# Which of the crystals that contain indium has the wanted minimum direct gap

We look for a crystal with a minimum direct gap of 1.24 eV, allowing 0.08 eV, among 12 crystals that contain indium. One candidate at a time is calculated with HSE06 in PySCF. All structures were first relaxed with PBEsol. Only then were the listed properties calculated, with a different method. For all candidates the mean atomic mass is known beforehand. The table below gives it.

| candidate | structure | mean atomic mass (u) |
|---|---|---|
| AlIn2As3 | P3m1 | 80.2 |
| AlIn3SbAs3 | R3m | 89.7 |
| AlGaIn2Sb4 | Cm | 101.7 |
| Al2InSb3 | I-4m2 | 89.0 |
| InAlN2 | P-4m2 | 42.5 |
| Ga3InSb4 | P-4m2 | 101.4 |
| GaInN2 | P3m1 | 53.1 |
| Al2GaInN4 | P-42m | 36.8 |
| AlInP2 | Pmn2_1 | 50.9 |
| AlInP2 | P-4m2 | 50.9 |
| AlInAs2 | R3m | 72.9 |
| Al2In2AsP3 | Pm | 56.4 |

To choose among the candidates, we use what earlier results for crystals that contain indium show: a higher mean atomic mass mostly comes with a smaller minimum direct gap.

For Al2GaInN4, the first candidate, the calculated minimum direct gap is 3.06 eV.

Because this is too high, we try AlIn3SbAs3, which has a higher mean atomic mass (89.7 u), and obtain 0.58 eV.

A straight line through the last two results puts the target at a mean atomic mass of about 75.6 u. Of the candidates left, AlInAs2 comes nearest (72.9 u), and it gives 1.27 eV.

The search ends with this crystal, after three runs.